# Matching a target minimum direct gap among crystals that contain aluminium

To find which of 10 crystals that contain aluminium came to a minimum direct gap of 3.3 eV, within 0.1 eV, candidates were calculated singly in Quantum ESPRESSO with PW91. The crystal structures had been relaxed with PBEsol before these calculations. The mean atomic mass was already known for each candidate and is listed below.

| candidate | structure | mean atomic mass (u) |
|---|---|---|
| ScZnAlO4 | R3m | 28.8 |
| LaAlO3 | R-3c | 42.8 |
| AlInO3 | P6_3/mmc | 38.0 |
| Al2AsP | R3m | 40.0 |
| BaHfAl2O6 | P4/mmm | 46.6 |
| AlGaIn2N4 | I-4 | 47.8 |
| Al2GaAs2P | I-4m2 | 50.8 |
| AlInAsP | Pmm2 | 61.9 |
| YAlN2 | P3m1 | 36.0 |
| AlAs | Pa-3 | 51.0 |

For crystals that contain aluminium, earlier results indicated that the minimum direct gap was mostly smaller where the mean atomic mass was higher. This rule guided the search.

1. The first candidate was Al2GaAs2P, whose minimum direct gap came out as 1.4 eV.
2. To raise the value, YAlN2 was calculated next, its mean atomic mass being 36.0 u and thus lower. The result was 2.5 eV.
3. A candidate with a lower mean atomic mass was needed because the result was too low. ScZnAlO4, with 28.8 u, gave 3.3 eV.

As this crystal met the target of 3.3 eV, it was taken as the result of the search.